The task here is to find the share of Si replaced by Ge at which Si (diamond) has a density of 4.952 g/cm³, allowing 0.100 g/cm³ either way. The calculations use PBEsol in GPAW 26.7.0. I can only run the calculation at the following settings: 0, 25, 62.5, 75 and 100 %.

I start with a run at 62.5 % and obtain 4.257 g/cm³. That is too low, and a single run does not tell me which way to go, so I make a second run at 25 %. It gives 3.136 g/cm³. From the last two runs, a straight line suggests about 86 %. I take 75 %, the nearest available setting, which gives 4.603 g/cm³. The change was in the right direction, though not large enough. A run further on, at 100 %, yields 5.242 g/cm³. No setting meets the tolerance. The target of 4.952 g/cm³ lies between the results for 75 % and 100 %, which are neighbours, but neither is close enough. The closest is 100 %, with 5.242 g/cm³. A straight line between the two results reaches the target at about 89 %.